The task was to find the biaxial strain in the (0001) plane at which the phonon-limited electron mobility at 300 K normal to the strained plane of ZnO (wurtzite) reached 285.5 cm²/(V s), within 0.9 cm²/(V s). This was determined with PBEsol calculations in Quantum ESPRESSO. Mobilities combine HSE06 bands (VASP) with GGA electron–phonon couplings (Quantum ESPRESSO). The available runs covered -1.5, -1, -0.5 and 0 %, and nothing in between or beyond.

The search started at 0 %, which gave 266.4 cm²/(V s). The search started from an end setting, where the value was found to be too low. This left settings on one side only. −0.5 % followed and yielded 274.8 cm²/(V s).

A straight-line estimate through the last two results gave roughly −1.14 %. Rounded to the nearest available setting, −1 %, this yielded 277.8 cm²/(V s). Moving further in the same direction, a run at −1.5 % yielded 285.0 cm²/(V s). This was within the tolerance, and the search ended after four runs.